# In2AsP (P-4m2): setting the mean nearest-neighbour distance by means of biaxial strain in the (001) plane

The biaxial strain in the (001) plane is varied until the mean nearest-neighbour distance of In2AsP (P-4m2) equals 2.6233 Å to within 0.0030 Å. Each run is a calculation with PBE in GPAW. The set of admissible settings is restricted to -3, -1.5, 0, +1.5 and +3 %.

A first calculation is carried out at 0 %. It gives 2.6096 Å. At this stage the result is too low. It is known that stretching a crystal usually moves its atoms apart. The search therefore moves to +1.5 %, where the calculated value is 2.6220 Å. This is sufficiently close to 2.6233 Å, and the search concludes at this point.